**Searching crystals of space group R-3m for a target volume per atom**

The search asks which of 9 crystals of space group R-3m has a volume per atom of 13.6 Å³, within 0.8 Å³. The volume per atom is calculated with rev-vdW-DF2 in CP2K 2026.2, one candidate at a time.

For every candidate, the mean atomic mass is known in advance and is listed in the following table.

\begin{tabular}{lr}
\hline
candidate & mean atomic mass (u) \\
\hline
NaScO2 & 25.0 \\
GaPbTe & 134.8 \\
SrCaBr4 & 74.6 \\
Mg3ZnS4 & 33.3 \\
SrP2C & 40.4 \\
SnS2 & 60.9 \\
YTlS2 & 89.4 \\
Bi2TeSe2 & 140.7 \\
PbBi2Se4 & 134.4 \\
\hline
\end{tabular}

Since earlier results for crystals of space group R-3m show that those with a higher mean atomic mass mostly also have a larger volume per atom, the mean atomic mass served as a guide in choosing the next candidate.

Calculating YTlS2 first yields a volume per atom of 25.9 Å³.

Being above the target, this calls for a lower mean atomic mass. The next candidate is therefore Mg3ZnS4, whose mean atomic mass of 33.3 u leads to 17.7 Å³.

Since the value lies above the target, the search moves to a lower mean atomic mass and takes NaScO2 (25.0 u), which yields 11.7 Å³.

The search ended after three runs without a match. Taken together, the results so far and the rule that guided the search point to a crystal with a mean atomic mass between 25.0 u and 33.3 u, but none of the untried candidates falls in that range. The closest result was that of NaScO2, at 11.7 Å³.